### Screening films that contain silver for a target electron affinity

Here we search among crystals. There are 9 films that contain silver to choose from. We want an electron affinity of 3.743 eV (within 0.060 eV). Each calculation uses GPAW with HSE06@PBE and covers one candidate. All structures had already been relaxed with PBEsol. The calculations here used those structures.

We already know the band gap of every candidate from earlier calculations. Here they are.

```json
[
  {"candidate": "Na2In3AgS6(010)", "crystal structure": "C2/m", "film": "17.0 Å", "band gap (eV)": 2.156},
  {"candidate": "Li3AgPCl(11-20)", "crystal structure": "R3m", "film": "14.2 Å", "band gap (eV)": 2.311},
  {"candidate": "Li3Ag2Br5(001)", "crystal structure": "–", "film": "14 Å, Ag at the surface", "band gap (eV)": 2.364},
  {"candidate": "LaAgF4(11-20)", "crystal structure": "R-3m", "film": "8.3 Å", "band gap (eV)": 4.594},
  {"candidate": "GaAgSeS(010)", "crystal structure": "Cc", "film": "12.3 Å", "band gap (eV)": 2.335},
  {"candidate": "KAgO2(010)", "crystal structure": "P2_1/c", "film": "7.4 Å", "band gap (eV)": 1.581},
  {"candidate": "AgHF2(11-20)", "crystal structure": "R-3m", "film": "5.5 Å", "band gap (eV)": 4.046},
  {"candidate": "GaAgTe2(110)", "crystal structure": "I-42d", "film": "6.7 Å", "band gap (eV)": 1.415},
  {"candidate": "LiAgTe(110)", "crystal structure": "half-Heusler", "film": "11.5 Å", "band gap (eV)": 1.960}
]
```

Here a rule from films that contain silver helps. As the band gap goes up, the electron affinity mostly goes down in these crystals. We choose accordingly.

We begin with Li3Ag2Br5(001). Its calculated electron affinity is 3.382 eV. With the result below the target, the search moved to LiAgTe(110), whose band gap is smaller at 1.960 eV, and obtained 2.859 eV. Against expectation, LiAgTe(110) moved us away from the target. The band gap does not settle everything. We continue the search. Since the value is too low, a crystal with a smaller band gap is chosen next. This is GaAgTe2(110), with 1.415 eV, and it gives 4.294 eV. Fit a straight line to the last two points. The target falls at a band gap of roughly 1.624 eV. We pick KAgO2(010) (1.581 eV), the nearest one left. We get 3.727 eV. So this is the crystal that matches the target of 3.743 eV. The search ends.